On the choice of biaxial strain in the (0001) plane that gives ScInO3 (R32) a desired band gap

Calculations with PBEsol in GPAW are used to determine the biaxial strain in the (0001) plane at which ScInO3 (R32) attains a band gap of 2.764 eV, to within 0.020 eV. Only the settings 0, +1, +2 and +3 % are open to calculation, which means that the value in question has to be located within this fixed set.

Starting at 0 %, one obtains 2.902 eV. The search began at an end of the available settings, where the result proved too high. With every remaining option on the opposite side, the natural next step was +2 %, and it produced 2.627 eV.

The last two runs, joined by a straight line, suggest that the target is reached at about +1.0 %. We therefore take +1 %, the nearest setting, and obtain 2.766 eV. This meets the target 2.764 eV within the tolerance, which concludes the search after three runs.